# Finding the strain along [001] under uniaxial stress that gives ZrCo2Si2 (I4/mmm) a chosen mean nearest-neighbour distance

Which strain along [001] under uniaxial stress gives ZrCo2Si2 (I4/mmm) a mean nearest-neighbour distance of 2.350 Å, within 0.001 Å? We find out by calculation with PET-OMAD-S in UPET 0.3.1. Runs are available only at -1.5, 0, +1.5 and +3 %.

We begin at +1.5 %. The result is 2.354 Å. So far the value is too high. We know that stretching a crystal usually moves its atoms apart. The search therefore moves to 0 %. The result is 2.350 Å. That result is close enough to the target of 2.350 Å. The search stops here.